This entry searches for the strain along [001] under uniaxial stress at which the mean nearest-neighbour distance of MgZnSe2 (Cm) is 2.528 Å, allowing 0.001 Å. PBE calculations in SIESTA 5.4.2 supply the values. For reference, the settings that can be run are -2.4, -1.2, 0 and +1.2 %. Values in between cannot be computed directly.

At 0 % the result is 2.533 Å.
So far the result is too high. It is known that stretching a crystal usually moves its atoms apart. That points to −1.2 % as the next setting, and it gives 2.528 Å.
That is close enough to the target of 2.528 Å, and the search stops after two runs.